# Search among crystals of the WC type that contain ruthenium for a target Fermi velocity

Among 8 crystals of the WC type that contain ruthenium, we looked for a Fermi velocity of 6.071 ×10⁵ m/s to within 0.090 ×10⁵ m/s, calculating one candidate at a time with PBEsol in the unnamed plane-wave code.

For each candidate, the mean atomic mass was known beforehand:

| candidate | mean atomic mass (u) |
|---|---|
| RuW | 142.45 |
| AuRu | 149.02 |
| RuSi | 64.58 |
| NbRu | 96.99 |
| AlRu | 64.03 |
| RhRu | 101.99 |
| PtRu | 148.07 |
| RuMo | 98.51 |

The choice followed earlier results for crystals of the WC type that contain ruthenium, in which a higher mean atomic mass was mostly accompanied by a lower Fermi velocity.

A first calculation for RuW gave 5.152 ×10⁵ m/s.

This was too low, so a crystal with a lower mean atomic mass came next: RhRu, whose mean atomic mass is 101.99 u. It gave 4.659 ×10⁵ m/s.

The result for RhRu moved away from the target, against the rule of thumb, so the mean atomic mass was not all that counted. The search went on. Since the result was too low, we chose AlRu, with a lower mean atomic mass (64.03 u). Its result was 6.026 ×10⁵ m/s.

This crystal met 6.071 ×10⁵ m/s, which ended the search after three runs.